Finding the thickness of a film with (010) faces that gives NbVO5 (Cm) the wanted electron affinity

We want to find the thickness of a film with (010) faces at which NbVO5 (Cm) has an electron affinity of 4.81 eV, within 0.02 eV. The runs are done with PBEsol in CP2K. The structures used here were not relaxed with the same method: they had been relaxed with r2SCAN beforehand. Keep in mind that calculations are available only at 3.7, 5.6, 7.4 and 9.3 Å, so the answer has to be one of these settings.

At 9.3 Å, the first calculation yields 5.26 eV. Result of the first run, at an extreme setting: too high. Settings on one side are therefore excluded, and 7.4 Å is run next. It gives 5.25 eV. We moved in the right direction but fell short, so the next run is at 3.7 Å, further on. It gives 4.80 eV. This meets the target of 4.81 eV within the tolerance, so no further runs are needed.